We look among 9 crystals that contain magnesium for one with an effective electron mass of 0.106 mₑ, within 0.005 mₑ. The candidates are calculated one after the other with rSCAN, using VASP 6.6.1. All structures had first been relaxed with PBE, and the calculations were then done on them. Previous calculations provide the minimum direct gap of each candidate, and the table below gathers them together.

```
candidate           minimum direct gap (eV)
Mg2ZrTiO6 (P4/mmm)                     1.74
Mg2Zn3CdO6 (P3m1)                      1.72
Mg3ZnO4 (Imm2)                         3.27
MgCdSeS (P3m1)                         1.75
Mg2GeSnO6 (R3)                         3.71
MgCd4O5 (R3m)                          0.32
MgAl4CdO8 (F-43m)                      4.10
MgPbSeS (R3m)                          1.59
MgIn4CdO8 (F-43m)                      1.89
```

Among crystals that contain magnesium, a larger minimum direct gap has mostly gone together with a larger effective electron mass in earlier results, and this is used to choose among the candidates.

For the first candidate, MgAl4CdO8, the effective electron mass comes out at 0.352 mₑ. That is too high, so the next candidate is a crystal with a smaller minimum direct gap: MgCd4O5, whose minimum direct gap is 0.32 eV. It gives 0.103 mₑ. This crystal is therefore the one we were looking for, and no further candidates need checking.